Looking through crystals of 5 elements for the required effective hole mass

My aim is a crystal among 11 crystals of 5 elements with an effective hole mass of 0.6 mₑ, give or take 0.1 mₑ. I run r2SCAN+D3(BJ) calculations in VASP 6.6.1 for one candidate after another.

The table below gives the minimum direct gap of each candidate, as known from earlier calculations.

```
candidate       structure  minimum direct gap (eV)
Al2Ga6Te3Se3S2         Pm                      1.3
Cu2Bi2SeSO2          P4mm                      0.9
Bi3SbTeSe3S2           Cm                      0.5
Ag2C2SN2O              Pm                      2.7
Hg3AsSe3SI         P6_3mc                      1.6
AlGa2In3Se3S3          Cm                      1.3
GaSb3Te2SeS3           Cm                      0.6
Au2C2SN2O              Pm                      2.2
CuH4C5SN3            P2_1                      1.5
PH2SeC8F3             P-1                      1.7
SnH20Se2C8Cl4      P2_1/c                      3.1
```

Earlier results for crystals of 5 elements show that those with a larger minimum direct gap mostly have a larger effective hole mass, and I used this to guide my choice. First I calculated Bi3SbTeSe3S2, and the effective hole mass is 0.3 mₑ. The value is too low. So the next pick is Cu2Bi2SeSO2, whose minimum direct gap is larger, at 0.9 eV. It gives 0.6 mₑ. This crystal is the one that matches the target of 0.6 mₑ, so the search is complete.